## A search for a set mean nearest-neighbour distance across crystals of four elements

The task is to find which of 12 crystals of four elements has a mean nearest-neighbour distance of 2.9441 Å, within 0.0200 Å. We calculate the mean nearest-neighbour distance one candidate at a time with SevenNet-0 in SevenNet. Below, the table shows the mean atomic mass already available for all candidates.

| candidate | mean atomic mass (u) |
|---|---|
| HfTi2Pb3O9 (P4mm) | 69.3 |
| KScTi2O6 (Amm2) | 27.6 |
| CaMoSnO6 (P312) | 39.0 |
| Cs2InCuBr6 (Fm-3m) | 92.4 |
| Ti3TaAl6Ni2 (P2/m) | 50.3 |
| HfNb2VN4 (P2/m) | 58.9 |
| Hf2TiNb2N5 (Immm) | 66.1 |
| In2Cd3SiO8 (Cm) | 51.6 |
| ZrHfVO6 (P3m1) | 46.3 |
| SrCaTi2O6 (P4mm) | 31.9 |
| Li2ZrTeO6 (R3) | 32.9 |
| Al4SbPN2 (P3m1) | 36.1 |

Earlier results for crystals of four elements show that a higher mean atomic mass mostly goes with a larger mean nearest-neighbour distance. This guides the choice of the next candidate.

1. The first calculation, for Li2ZrTeO6, returns a mean nearest-neighbour distance of 1.9777 Å.
2. The value undershoots, so we select Cs2InCuBr6, whose mean atomic mass of 92.4 u is higher. This gives 2.9342 Å.

That value meets the target, which identifies this crystal and ends the search.